My aim in this section is to find the biaxial strain in the plane normal to [001] at which ZnS (wurtzite) attains a shortest interatomic distance of 2.322 Å, to within 0.002 Å. The calculations were done with r2SCAN, using the unnamed plane-wave code. The available data are limited to the settings -2.15, -1.02, 0, +0.59, +3.15 and +3.88 %.

The run at +3.15 %, with which I began, gives 2.348 Å. It is known that stretching a crystal usually moves its atoms apart. With the current value too high, this points me towards 0 %, where the result is 2.334 Å. The straight line through the previous two results meets the target near −2.70 %. I chose −2.15 % as the closest setting and obtained 2.308 Å. Drawing a straight line through the two most recent points, I expect the target at about −0.99 %. The nearest setting I can use is −1.02 %, giving 2.321 Å. This meets the target of 2.322 Å within the tolerance, which concludes the search.